Our candidates are 17 crystals of two elements. The goal is an electronic permittivity of 5.328, within 0.100. Each calculation uses AM05 in VASP and covers one crystal. Here is the band gap of each candidate, as found in earlier calculations.

| candidate | structure | band gap (eV) |
|---|---|---|
| Li2S | antifluorite | 3.34 |
| BaSe | rock salt | 1.96 |
| BeO | zinc blende | 6.71 |
| CaS | rock salt | 2.24 |
| SrO | rock salt | 3.23 |
| BAs | zinc blende | 1.11 |
| NaBr | rock salt | 4.14 |
| CaF2 | fluorite | 7.38 |
| AlN | rock salt | 4.60 |
| SiO2 | Pa-3 | 4.45 |
| CaO | rock salt | 3.58 |
| BN | zinc blende | 4.30 |
| MgS | rock salt | 2.78 |
| BeS | zinc blende | 3.00 |
| MgS | NiAs type | 3.39 |
| CaCl2 | fluorite | 4.84 |
| MgTe | wurtzite | 2.44 |

To choose, we use what earlier results show for crystals of two elements. Those with a larger band gap mostly have a lower electronic permittivity.

First up is BN, with an electronic permittivity of 4.623.

That is too low. So next we pick a crystal with a smaller band gap: CaO, at 3.58 eV. It gives 3.843.

This is further from the target than before, even though CaO was chosen by the rule of thumb. Clearly the band gap is not the only thing that matters. We keep going. We are below the target. So we look for a smaller band gap. CaS, at 2.24 eV, gives 5.141.

A straight line through the last two results puts the target at a band gap of about 2.05 eV. Of the crystals left, BaSe comes nearest, at 1.96 eV. It gives 5.348.

The search is over after four runs: this crystal is the one we were looking for.